## Ge2TeS (Pm): the density as a function of the biaxial strain in the (001) plane

The aim is to find the biaxial strain in the (001) plane at which Ge2TeS (Pm) has a density of 4.95 g/cm³, to within 0.01 g/cm³. Each run uses PBE in GPAW. The accessible settings are limited to -1.6, -0.8, 0, +0.8 and +1.6 %.

At 0 %, the starting point, the result is 4.87 g/cm³. The current result is too low, and stretching a crystal usually lowers its density. This points to -1.6 % as the next setting. The run there gives 5.03 g/cm³. The last two runs, joined by a straight line, meet the target near -0.80 %. Of the available settings, -0.8 % is closest. It gives 4.95 g/cm³. With the target at 4.95 g/cm³, the result falls within the tolerance. The search therefore stops.